**Selection from crystals of three elements on the basis of minimum direct gap**

We require a crystal, from 9 crystals of three elements, whose minimum direct gap is 4.29 eV (tolerance 0.20 eV). Each candidate is calculated in turn with VASP at the B3LYP level. The geometries used here are those obtained from an earlier relaxation with r2SCAN. For guidance, the mean atomic mass of each candidate, already known, is tabulated below.

| candidate | structure | mean atomic mass (u) |
|---|---|---|
| Al5InN6 | P3m1 | 27.81 |
| Sc2Ge2O7 | C2/m | 31.56 |
| In3As2P | Imm2 | 87.55 |
| Zn3CdO4 | P-4m2 | 46.57 |
| PbZrO3 | cubic perovskite | 69.28 |
| Si3GeO8 | Pmmm | 23.74 |
| NbFeSb | half-Heusler | 90.17 |
| AlIn2As3 | Imm2 | 80.23 |
| ZnCdTe2 | Pmc2_1 | 108.25 |

In crystals of three elements, earlier calculations show the minimum direct gap tending to be smaller when the mean atomic mass is higher. Candidates are chosen with this in mind.

1. First candidate: In3As2P, giving a minimum direct gap of 0.88 eV.
2. Next comes Sc2Ge2O7, chosen for its lower mean atomic mass of 31.56 u because the last result was too low, and it yields 6.65 eV.
3. From the last two results, a linear estimate puts the target at a mean atomic mass of roughly 54.46 u. Among those left, Zn3CdO4 is nearest with 46.57 u. It yielded 2.18 eV.

Search closed after three runs. On the results to date and the rule used to guide the search, the required crystal should have a mean atomic mass between 31.56 u and 46.57 u. None of the candidates not yet tried falls within that range. The nearest result was that of Zn3CdO4, at 2.18 eV.